Tuning the density of Ga2O3 (R-3c) by strain along [0001] under uniaxial stress

We run UPET with PET-OMAD-S at several values of the strain along [0001] under uniaxial stress until the density of Ga2O3 (R-3c) lies within 0.01 g/cm³ of 6.47 g/cm³. Runs are possible only at -2, -1, 0, +1 and +2 %, and the search therefore stays within this set.

We start at 0 % and obtain 6.40 g/cm³. So far the value is too low. We know that stretching a crystal usually lowers its density. The next run therefore uses -1 % and returns 6.43 g/cm³.

A straight line through the two latest runs points to about -2.3 %. The closest available setting, -2 %, returns 6.47 g/cm³. The value falls within the tolerance. We stop the search.